Picking one of the crystals of space group P6_222 by its maximum zone-centre phonon frequency without LO shift

In this exercise we look among 8 crystals of space group P6_222 for one with a maximum zone-centre phonon frequency without LO shift of 207.24 cm⁻¹, within 30.00 cm⁻¹. The maximum zone-centre phonon frequency without LO shift is calculated for one candidate at a time with PBE in Quantum ESPRESSO. We can use the mean atomic mass, which is already known for all candidates, and which the table below lists.

| candidate | mean atomic mass (u) |
|---|---|
| WSn2 | 140.4 |
| WSi2 | 80.0 |
| WPb2 | 199.4 |
| TiO2 | 26.6 |
| MoSi2 | 50.7 |
| BeF2 | 15.7 |
| SnO2 | 50.2 |
| SiO2 | 20.0 |

Earlier results for crystals of space group P6_222 show that those with a higher mean atomic mass mostly have a lower maximum zone-centre phonon frequency without LO shift, and we use this to guide the choice of candidates.

As a first candidate we take WPb2, which gives 147.04 cm⁻¹. Too low. A crystal with a lower mean atomic mass should bring us closer, so we try WSn2 with 140.4 u, which gives 204.83 cm⁻¹. This crystal is therefore the one we were looking for, and the search ends here.